Strain along [111] under uniaxial stress as a control parameter for the mean nearest-neighbour distance of In4As3P (P-43m)

For In4As3P (P-43m), the strain along [111] under uniaxial stress is sought at which the mean nearest-neighbour distance comes to 2.607 Å, with a tolerance of 0.001 Å. Each run is an r2SCAN calculation in VASP. Calculations are available only at -0.8, 0, +0.8 and +1.6 %.

The initial run is made at 0 % and gives 2.602 Å. So far the value is too low. It is known that stretching a crystal usually moves its atoms apart. The next run accordingly used +1.6 % and obtained 2.607 Å. This satisfies the tolerance around the target 2.607 Å, and the search concludes after two runs.